# The biaxial strain in the (0001) plane at which Ga2AsP (P3m1) attains a specified mean nearest-neighbour distance

At which biaxial strain in the (0001) plane does the mean nearest-neighbour distance of Ga2AsP (P3m1) reach 2.405 Å, within 0.001 Å? This is determined here through PBEsol calculations in VASP. Only the settings 0, +0.8, +1.6 and +2.4 % are accessible to the calculations.

The run at 0 % returns 2.381 Å. At this stage the result is too low. It is known that stretching a crystal usually moves its atoms apart. The search therefore moves to +0.8 %, where the value is 2.389 Å. A linear estimate from the last two results places the target near +2.40 %. At +2.4 %, the closest setting available, the value is 2.405 Å. The target is thereby reached within the tolerance, which ends the search after a total of three runs.